At which share of Mo replaced by Fe does the lattice parameter a of Mo (bcc) reach 3.1502 Å? We allow a tolerance of 0.0010 Å and find the answer with EAM calculations in LAMMPS 22 Jul 2025. It helps to know from the start that runs are possible only at 0, 3.12, 6.25 and 12.5 % and at no setting in between.

The search starts at 6.25 %, where the result is 3.1354 Å. The value is below the target. With only one result, we do not yet know which direction raises it, so we try 0 % next and get 3.1501 Å. We have reached 3.1502 Å within the tolerance, and the search ends here.